**Setting the strain along [0001] under uniaxial stress to reach a wanted volume per atom for ZnBeS2 (P3m1)**

Here is a search problem. For ZnBeS2 (P3m1), at which strain along [0001] under uniaxial stress does the volume per atom come to 16.64 Å³ within 0.02 Å³? The runs use PBEsol in VASP 6.6.1. Only the settings -2, -1, 0, +1 and +2 % are open to us, so we work with these.

As a starting point we take 0 %, which gives 16.69 Å³.

With the result too high, we use a piece of physics: stretching a crystal usually gives it more volume. That puts the next setting at -1 %, and the calculation gives 16.60 Å³. The target of 16.64 Å³ lies between the results for -1 % and 0 %, which are neighbours among the available settings, but neither result is within the tolerance. The closest is -1 %, with 16.60 Å³. A straight line between the two results would reach the target at about -0.6 %.